Using PBEsol in VASP, we look for the share of O replaced by S that brings the Young's modulus of BPO4 (I-4) to 70 GPa, within 2 GPa. Now, runs can be done at 25, 50, 75 and 100 %, but not at any other setting.

Beginning at 50 %, the result is 100 GPa.

Too high, but one run alone doesn't show the direction, so we try 100 % next and get 69 GPa.

That is close enough, and with two runs made the search is finished.

For exactly 70 GPa, interpolation between the runs gives about 98.4 %.